Which of these 12 crystals of space group P-6 has a shear modulus of 82.14 GPa? We accept anything within 5.00 GPa and check candidates one by one with PET-MAD-S 1.6 calculations in UPET 0.3.1. Here is the mean nearest-neighbour distance for each candidate, known from earlier calculations:

| candidate | mean nearest-neighbour distance (Å) |
|---|---|
| Hf3Ru3As2P | 2.54 |
| Hf3Rh3SiGe2 | 2.56 |
| Ca3Ag3BiP2 | 2.83 |
| Ca3Ag3SbP2 | 2.81 |
| Ca3Ag3AsP2 | 2.78 |
| TaMoC2 | 2.11 |
| NbVN2 | 1.96 |
| La2Br3Cl3 | 3.02 |
| TaNbVN3 | 2.06 |
| Ge3Sn3P6N2 | 2.14 |
| Zr3V2Ru3Si | 2.59 |
| Hf3Rh3Si2Ge | 2.57 |

To choose the next candidate, we lean on earlier results for crystals of space group P-6, which show that those with a larger mean nearest-neighbour distance mostly have a lower shear modulus.

The first candidate is Ca3Ag3BiP2, which gives 34.54 GPa. As the result falls short of the target, Hf3Ru3As2P, with a smaller mean nearest-neighbour distance of 2.54 Å, is calculated next and gives 85.51 GPa. This one works: Hf3Ru3As2P gives 85.51 GPa. That makes two runs altogether.